I am searching 13 crystals that contain zirconium for a formation energy of -3.4627 eV/atom, within 0.1000 eV/atom, calculating one candidate at a time with LDA in GPAW 26.7.0.

Earlier calculations give the following mean nearest-neighbour distances for the candidates:

\begin{tabular}{lrr}
\hline
candidate & structure & mean nearest-neighbour distance (Å) \\
\hline
ZrVSiGe & Pmm2 & 2.538 \\
ZrHfO4 & I4\_1/a & 2.049 \\
ZrSi7C8 & P3m1 & 1.897 \\
Ba2ZrO4 & I4/mmm & 2.225 \\
ZrTaSi4 & F222 & 2.570 \\
ZrHfC2 & R-3m & 2.299 \\
Zr10SiSb6As & P-31m & 2.785 \\
Ca2ZrO4 & I4/mmm & 2.060 \\
Ba2ZrSnO6 & Fm-3m & 2.220 \\
ZrCo6Ge6 & P6/mmm & 2.408 \\
KLaZr2O6 & I-42m & 2.166 \\
Zr3Nb3Hg2 & R32 & 2.733 \\
BaSrZr2O6 & P4/mmm & 2.216 \\
\hline
\end{tabular}

Earlier results for crystals that contain zirconium show that those with a larger mean nearest-neighbour distance mostly have a higher formation energy. I use this to choose the next candidate.

1. Candidate 1 is ZrTaSi4. Result: -0.6034 eV/atom.
2. To bring the value down I chose Ca2ZrO4, whose mean nearest-neighbour distance of 2.060 Å is smaller. Its result is -3.4215 eV/atom.

That matches -3.4627 eV/atom within tolerance, so I have my crystal.